### Finding a target longitudinal speed of sound among crystals of space group Pmm2

Which of 13 crystals of space group Pmm2 has a longitudinal speed of sound of 3.603 km/s, within 0.100 km/s? The longitudinal speed of sound is calculated with PET-OMat-S in UPET, one candidate at a time.

Earlier calculations provide the mean nearest-neighbour distance for each candidate, as listed in the table.

| candidate | mean nearest-neighbour distance (Å) |
|---|---|
| Al4SbAs3 | 2.51 |
| ZrWN2 | 2.22 |
| Ga3InSbP3 | 2.46 |
| SrCdPCl | 2.70 |
| Co2NiIr | 2.53 |
| Al2CoNi | 2.45 |
| Co3Ag3Sn2 | 2.66 |
| CaCdPCl | 2.63 |
| CoNiCuIr | 2.54 |
| Ni2Cu3AgSn2 | 2.67 |
| Ga5BSb5As | 2.57 |
| Ti2NbMoSi8 | 2.51 |
| HfNbW2Si4 | 2.58 |

For crystals of space group Pmm2, a larger mean nearest-neighbour distance mostly goes with a lower longitudinal speed of sound. The search uses this trend to pick candidates.

The search begins with Ga3InSbP3, which gives a longitudinal speed of sound of 4.758 km/s.

The result is too high. We turn to a larger mean nearest-neighbour distance and choose HfNbW2Si4 (2.58 Å). It yields 5.085 km/s.

HfNbW2Si4 does not follow the rule of thumb. Its result is further from the target. Other factors besides the mean nearest-neighbour distance must matter. We go on. Since the result is too high, SrCdPCl comes next. Its mean nearest-neighbour distance of 2.70 Å is larger. The calculation gives 3.571 km/s.

The crystal matches the target within the tolerance. The search ends.